Finding a crystal with the right effective electron mass among crystals that contain antimony

Our goal is to find, among 14 crystals that contain antimony, a crystal with an effective electron mass of 0.62 mₑ, to within 0.02 mₑ. The effective electron mass is calculated with r2SCAN+D3(BJ) in GPAW, one candidate at a time. The table below lists the band gap for each candidate, taken from earlier calculations.

```
candidate,band gap (eV)
SbSI (Pnma),1.908
AuSbP2Se6 (C2),1.260
NaSbP2Se6 (C2),1.419
Bi3SbTe6 (Pm),0.581
BiSbTe3 (C2/m),0.426
BiSbI6 (P312),2.184
InBi2SbTe6 (Cm),0.475
SbI3 (P6_3),1.956
BiSbS2I2 (Pmn2_1),1.888
Al2GaSbAs2 (I-4m2),1.408
AgSbP2Se6 (C2),1.252
SiSbTe3 (R-3),0.734
BiSb3Te2Se4 (Pm),0.588
CuSbP2Se6 (C2),1.068
```

For crystals that contain antimony, earlier results suggest that a larger band gap mostly goes with a larger effective electron mass. That tells us which candidate to try.

We begin with AuSbP2Se6. The calculation gives 0.71 mₑ. Too high. AgSbP2Se6, whose band gap is 1.252 eV, is smaller in band gap and gives 0.66 mₑ. The result exceeds the target, so a smaller band gap is needed. CuSbP2Se6 has 1.068 eV and gives 0.62 mₑ. So this crystal is the one we wanted, and we are done.